## The share of B replaced by Al at which BP (zinc blende) attains a given entropy at 298 K

To determine the share of B replaced by Al at which BP (zinc blende) attains an entropy at 298 K of 14.21 J/(K·mol of atoms), within 0.60 J/(K·mol of atoms), a series of PBEsol calculations was carried out in Quantum ESPRESSO 7.5. Calculations are available only at 0, 33.3, 66.7 and 100 %, so the search is confined to these settings.

A first run at 0 % produces 9.97 J/(K·mol of atoms). With the first run placed at one end of the range of settings and its result too low, the remaining candidates all lay on one side, and the following run, at 66.7 %, gave 17.91 J/(K·mol of atoms). From the last two runs, a linear estimate puts the target at roughly 36 %. The closest setting that can be used is 33.3 %, where the value is 14.16 J/(K·mol of atoms). That result falls within the tolerance, which brought the search to an end.

The following table gathers all of the runs described above, arranged in the order in which they were made.

```
share replaced (%)  entropy at 298 K (J/(K·mol of atoms))
0                                                    9.97
66.7                                                17.91
33.3                                                14.16
```